# Targeting a given change in volume per atom within sulfur-doped crystals that contain antimony

The search covers 9 sulfur-doped crystals that contain antimony, with the aim of finding a change in volume per atom of -0.56 % (tolerance 0.10 %). Candidates were calculated one after another with r2SCAN in VASP.

The table below lists the distance to the site's neighbours of each candidate as known from earlier calculations.

| candidate | crystal structure | defect | mean distance to neighbours (Å) |
|---|---|---|---|
| AlInSbP | R3m | S-doped, cell of 28 atoms | 2.565 |
| InSb | zinc blende | S-doped, cell of 32 atoms | 2.717 |
| In6SbAs5 | P3m1 | S-doped, cell of 36 atoms | 2.695 |
| In2SbAs | I-42d | S-doped, cell of 32 atoms | 2.684 |
| MgAgSb | half-Heusler | S-doped, cell of 24 atoms | 2.800 |
| AlGa3In2Sb6 | P3m1 | S-doped, cell of 36 atoms | 2.583 |
| In3SbP2 | P3m1 | S-doped, cell of 24 atoms | 2.672 |
| Al5Sb2As2P | Cm | S-doped, cell of 30 atoms | 2.469 |
| SrCuSb | P6_3/mmc | S-doped, cell of 24 atoms | 2.485 |

The choice of candidates relied on earlier results for sulfur-doped crystals that contain antimony, in which the change in volume per atom is mostly larger where the distance to the site's neighbours is larger.

The first candidate is S-doped In2SbAs, with a change in volume per atom of 0.40 %. To lower the result, a candidate with a smaller distance to the site's neighbours was selected: S-doped AlGa3In2Sb6, with 2.583 Å. It gives -0.48 %. This crystal is the one sought, and the search ends after two runs.